Of 14 crystals with the Heusler structure, which reaches an elastic constant C44 of 110.48 GPa, within 3.00 GPa? Calculations with PBEsol in the unnamed plane-wave code answer this, one candidate at a time.

Earlier calculations give the mean nearest-neighbour distance for each candidate, as follows.

| candidate | mean nearest-neighbour distance (Å) |
|---|---|
| Al2CoAg | 2.599 |
| Ta2ZnMo | 2.755 |
| Al2NiCu | 2.514 |
| Al2CoCu | 2.500 |
| TaNb2W | 2.803 |
| AlNi2Mo | 2.530 |
| AgPd2Sn | 2.768 |
| TmInAu2 | 2.980 |
| InFeCo2 | 2.548 |
| Ti2VPt | 2.669 |
| Al2CoAu | 2.602 |
| LiPd2Sn | 2.708 |
| TiHgPt2 | 2.764 |
| HfVMn2 | 2.582 |

Earlier results for crystals with the Heusler structure show that a larger mean nearest-neighbour distance mostly goes with a lower elastic constant C44. This guides the choice of candidates.

First candidate: Al2CoCu. Its elastic constant C44 comes out as 120.67 GPa.

Too high. Next is a crystal with a larger mean nearest-neighbour distance: InFeCo2, at 2.548 Å. It gives 101.60 GPa.

Following a linear estimate, the target should lie at a mean nearest-neighbour distance of about 2.526 Å. No remaining crystal is closer to this than AlNi2Mo, at 2.530 Å. Its result is 109.12 GPa.

The result is within the tolerance. This crystal is the one sought, found after three runs.